### Volume per atom among crystals of space group Cmm2

Problem: which of 9 crystals of space group Cmm2 has a volume per atom of 15.6 Å³, to within 0.5 Å³? We calculate the volume per atom with LDA in VASP 6.6.1, one candidate at a time.

Below is the mean atomic mass of each candidate, known before the search starts.

| candidate | mean atomic mass (u) |
|---|---|
| TiTaW2 | 149.1 |
| SiGeSn2O8 | 38.8 |
| Hf2VIrO8 | 60.7 |
| TaIr2WO8 | 73.1 |
| SiGeSn2S8 | 49.6 |
| ZnCd3Te2Se2 | 102.0 |
| SiGeSn2Se8 | 80.8 |
| ZnCd3Se2S2 | 78.1 |
| Ta2Si2Ge3C | 81.0 |

Earlier results for crystals of space group Cmm2 show that those with a higher mean atomic mass mostly have a larger volume per atom. We use this to decide which candidate to try next.

The first calculation, for Hf2VIrO8, gives 11.0 Å³. The result is below target, so Ta2Si2Ge3C, with a higher mean atomic mass of 81.0 u, is next. It gives 15.7 Å³. This is the crystal that meets the target of 15.6 Å³, so the search is complete.